### Finding the biaxial strain in the (11-20) plane at which Al2GaAs3 (P3m1) reaches a target band gap

The task is to find the biaxial strain in the (11-20) plane at which Al2GaAs3 (P3m1) has a band gap of 0.80 eV, to within 0.03 eV. Each run uses LDA in VASP. Runs can only be done at 0, +0.8, +1.6 and +2.4 %. Nothing in between is available.

Starting at 0 %, the calculation returns 1.09 eV. With the first run at an extreme setting giving too high a value, there was only one way to go, and +1.6 % was run next, giving 0.86 eV. The last step went the right way but not far enough, so the next run is at +2.4 %. It gives 0.73 eV. Neither +1.6 % nor +2.4 %, adjacent among the available settings, gives a result within the tolerance, although their results enclose 0.80 eV. The closer of the two is +1.6 % with 0.86 eV. A linear estimate places the crossing at about +1.97 %.